### The biaxial strain in the (0001) plane at which AlIn3Cd2O8 (R-3m) reaches a target minimum direct gap

We searched for the biaxial strain in the (0001) plane at which the minimum direct gap of AlIn3Cd2O8 (R-3m) equals 0.90 eV to within 0.01 eV. All runs used LDA as implemented in CP2K. The crystal structures had been relaxed beforehand with a different method, PBE. The calculations are limited to 0, +1.2, +2.4 and +3.6 %.

A first calculation at +1.2 % yielded 0.81 eV. Since one run alone gives no direction and the value was too low, a second run followed at +2.4 %. It yielded 0.72 eV. From the last two runs, a linear estimate puts the target at about 0.0 %. The run at the nearest setting, 0 %, yielded 0.90 eV. This lies within the tolerance of the target value. No further runs are needed.